Finding the pressure that gives Li2NbBiO6 (R-3) the wanted minimum direct gap

The task is to find out at which pressure the minimum direct gap of Li2NbBiO6 (R-3) equals 3.419 eV, within 0.020 eV, using calculations with GLLB-SC in GPAW 26.7.0. The crystal structures themselves come from an earlier relaxation with PBE, a separate method. We can only run the calculations at the following settings: 0, 4, 6 and 8 GPa. Values in between are not available.

Our first run is at 4 GPa. It gives 3.253 eV. Too low. To see which way the value moves, we need a second run, this time at 6 GPa. It gives 3.360 eV. The linear estimate from the last two runs is about 7.1 GPa. The closest setting we can use is 8 GPa, which gives 3.464 eV. Neither 6 GPa nor 8 GPa gets within the tolerance, even though the target of 3.419 eV lies between their results and no setting lies between them. We take 8 GPa as the closest, with 3.464 eV. For a rough idea, a straight line between the two results meets the target at about 7.1 GPa.

For an overview, the following table collects all the runs in the order they were carried out.

```
pressure (GPa),minimum direct gap (eV)
4,3.253
6,3.360
8,3.464
```